The task is to find, among 12 crystals of space group P1, a crystal whose longitudinal speed of sound is 3.522 km/s within 0.080 km/s. I run MACE-MPA-0 in MACE for one candidate after another. Before starting, I list the volume per atom of the candidates, which earlier calculations have already provided.

```
candidate,volume per atom (Å³)
RbK3Sn2I12,45.15
Al2In2SbAs2P,26.92
Co3Cu2Ag2Rh,13.51
MgGeSbAs,28.79
ScInSiGeO7,12.68
Ni2PtRuSi2Ge2,14.24
Zn3Al6In,17.40
CdCu2GeTe4,30.09
Ga6In2SbAsP6,23.64
AlCd2AgTe4,34.50
PdPt3Bi3Sb5,24.71
RuOs3GeSn3,16.75
```

Among crystals of space group P1, earlier results show that a larger volume per atom mostly comes with a lower longitudinal speed of sound. So I use the volume per atom to decide which candidate to try.

I start with Zn3Al6In. The calculation gives 4.119 km/s.

This is too high, so I take a crystal with a larger volume per atom next: Ga6In2SbAsP6, whose volume per atom is 23.64 Å³. It gives 5.078 km/s.

With Ga6In2SbAsP6 I am further from the target than before, against the rule of thumb. Volume per atom is not all that matters here, and I keep searching. Since the value is too high, I move to AlCd2AgTe4, whose volume per atom is larger at 34.50 Å³. The result is 3.056 km/s.

By a straight line through the two latest results, the target should lie at a volume per atom near 32.00 Å³. The remaining crystal closest to this is CdCu2GeTe4 (30.09 Å³). Its result is 3.079 km/s.

Since the value is too low, I move to MgGeSbAs, whose volume per atom is smaller at 28.79 Å³. The result is 3.494 km/s.

With this result I have found the crystal I was looking for.